Identifying a crystal with a given volume per atom among crystals of four elements

Among 12 crystals of four elements, the crystal with a volume per atom of 10.67 Å³, within 0.70 Å³, was searched for by calculating candidates individually with PBEsol in VASP. The candidates and their known mean atomic masses are listed in the table below.

| candidate | structure | mean atomic mass (u) |
|---|---|---|
| Mg2MoC2F | P-6m2 | 31.3 |
| Al3GaSb3As | R3m | 73.9 |
| Al2Ga3In3As8 | Pm | 75.4 |
| Mg2ScPO2 | I4/mmm | 26.1 |
| MgCdW2O6 | Pmn2_1 | 60.0 |
| Na2Ga2Te3Se | Fmm2 | 80.9 |
| ZrTiGe2O8 | I-4 | 34.4 |
| AlIn7Sb5As3 | P3m1 | 104.0 |
| GaInAgPt | F-43m | 121.9 |
| Mn4Fe4CO | Pmmm | 47.1 |
| Al8Ni5Cu2Ir | Cmmm | 51.8 |
| La2FeCoSi2 | P-4m2 | 74.8 |

For crystals of four elements, previous calculations indicate that those with a higher mean atomic mass mostly also have a larger volume per atom, and the next candidate was chosen on this basis.

The first candidate, Al8Ni5Cu2Ir, gave a volume per atom of 12.26 Å³. Since the value was too high, Mn4Fe4CO was calculated next, its mean atomic mass of 47.1 u being lower. The result was 10.74 Å³. As the value lies within the tolerance, this is the crystal sought, found after two runs.